At which biaxial strain in the (0001) plane does the electronic permittivity of SiO2 (P3_221) come to 2.399, within 0.005? This is found out here by a series of calculations with PBE, carried out in Quantum ESPRESSO 7.5. For this question, the settings at which runs can be carried out are -2, -1, 0, +1 and +2 %, and no others.

The first run is made at +2 %, and a value of 2.381 is obtained. The search was started at an extreme setting, and the result came out too low. Only one direction is left open. With 0 %, the next run yields 2.424. A linear estimate from the last two runs puts the target at about +1.2 %. Since the nearest setting that can be used is +1 %, the next run is made there. It gives 2.402. This is within the tolerance, so the search is complete.